A screen of crystals that contain cadmium by density

Which of 9 crystals that contain cadmium has a density of 5.279 g/cm³, within 0.040 g/cm³? The density is calculated for one candidate at a time. The calculations use MACE-MPA-0 in MACE 0.3.16.

The table lists the mean atomic mass of each candidate. These values are already known.

| candidate | mean atomic mass (u) |
|---|---|
| Cd5PbSe4S2 (Cm) | 95.77 |
| Mg2Cd3O5 (Cm) | 46.58 |
| ZnCd2Te3 (P6_3mc) | 112.17 |
| Li2CdSiO4 (C222_1) | 27.30 |
| MnCd5Te4Se2 (Cm) | 107.11 |
| ZnCd3Se2S2 (Cm) | 78.08 |
| Zn3Cd5S8 (Cm) | 63.42 |
| ScAlCdO4 (R3m) | 35.48 |
| Zn2CdSnO4 (Pm) | 53.23 |

Earlier results for crystals that contain cadmium show a trend. Those with a higher mean atomic mass mostly have a higher density. This guides the choice.

1. The first candidate is Li2CdSiO4. Its density comes out at 3.697 g/cm³.
2. The value is too low. The next crystal, MnCd5Te4Se2, has a higher mean atomic mass: 107.11 u. It gives 5.267 g/cm³.

The search ends here. This crystal is the one sought.